Picking one of the films that contain silicon by its ionisation energy

Our question: which of 11 films that contain silicon has an ionisation energy of 8.52 eV, within 0.20 eV? We calculate the ionisation energy for one candidate at a time, with LAK in VASP. Before these calculations, each structure was relaxed with r2SCAN.

Each candidate's band gap is known from earlier calculations. The table lists them.

<table>
<tr><th>candidate</th><th>crystal structure</th><th>film</th><th>band gap (eV)</th></tr>
<tr><td>Si3Sn(100)</td><td>C2/m</td><td>13.2 Å, H-capped</td><td>1.416</td></tr>
<tr><td>BSi2As(110)</td><td>I-42d</td><td>3.6 Å</td><td>0.446</td></tr>
<tr><td>SrGaSiH(11-20)</td><td>P3m1</td><td>8.3 Å</td><td>0.777</td></tr>
<tr><td>Si2Ge3Sn(010)</td><td>Imm2</td><td>18.2 Å, H-capped</td><td>0.980</td></tr>
<tr><td>Si2GeC(110)</td><td>I-42d</td><td>3.5 Å</td><td>0.937</td></tr>
<tr><td>SnSiO4(010)</td><td>Cmmm</td><td>9.7 Å</td><td>2.128</td></tr>
<tr><td>BeSiAs2(110)</td><td>I-42d</td><td>11.3 Å</td><td>0.867</td></tr>
<tr><td>SiGeO4(010)</td><td>Pc</td><td>21.2 Å</td><td>3.479</td></tr>
<tr><td>SiO2(0001)</td><td>P3_221</td><td>5.5 Å</td><td>4.245</td></tr>
<tr><td>MgSiN2(010)</td><td>Pna2_1</td><td>16.2 Å</td><td>3.603</td></tr>
<tr><td>Si5Ge(100)</td><td>Imm2</td><td>5.8 Å, H-capped</td><td>2.040</td></tr>
</table>

We can use a trend seen in films that contain silicon. Those with a larger band gap mostly have a higher ionisation energy. The first candidate is Si2Ge3Sn(010). Its ionisation energy comes out at 4.28 eV. To bring the value up, the next candidate has a larger band gap: SiO2(0001) (4.245 eV). The result is 8.62 eV. This crystal is the one we were looking for.